## Search among crystals of space group P3m1 that contain carbon for a specified value of the density

Calculations with LDA in GPAW 26.7.0 are used to find, among 13 crystals of space group P3m1 that contain carbon, a crystal whose density equals 11.2 g/cm³ to within 0.3 g/cm³. Only one candidate is calculated at a time. For all candidates, the mean atomic mass is available beforehand. The values are listed below.

```
candidate   mean atomic mass (u)
V2GeSnC2                      53
Si2C                          23
SnPbSeC                      104
Nb2Cr2SiC3                    44
Ge2SnC3                       50
AlWMoC                        80
VMoSiC                        47
Si5C                          25
GePbCS                        81
TaNbWC3                       82
VWMoC                         86
TaNbVC3                       60
Si3Ge2SnC2                    47
```

Among crystals of space group P3m1 that contain carbon, earlier results indicate that the density is mostly higher where the mean atomic mass is higher. This trend was used in selecting candidates.

For AlWMoC, the first candidate, the density is calculated to be 10.5 g/cm³. Since the value is too low, the search moves to a higher mean atomic mass. For VWMoC, with 86 u, 11.4 g/cm³ is obtained. This crystal is thus the one sought, and no further candidates were calculated. In total, two runs were made.